For ZrO2 (P2_1/c), the gap between filled and empty levels should be 0.03 eV, within 0.01 eV. Which share of Zr replaced by Ru gives this? PBEsol calculations in the unnamed code are used to find out. Runs are possible only at 0, 6.25, 12.5 and 25 %.

We begin at 6.25 % and get 0.16 eV.

Too high. One point cannot show the direction. We try 0 % and get 3.59 eV.

That step went the wrong way. A run at 25 %, on the other side, gives 0.00 eV.

The target lies between the results at 6.25 % and 25 %. So the next run is at 12.5 %, between them. It gives 0.03 eV.

This is within the tolerance. The search ends.

The runs are collected in the following table, in the order they were made.

```
share replaced (%)  gap between filled and empty levels (eV)
6.25                                                    0.16
0                                                       3.59
25                                                      0.00
12.5                                                    0.03
```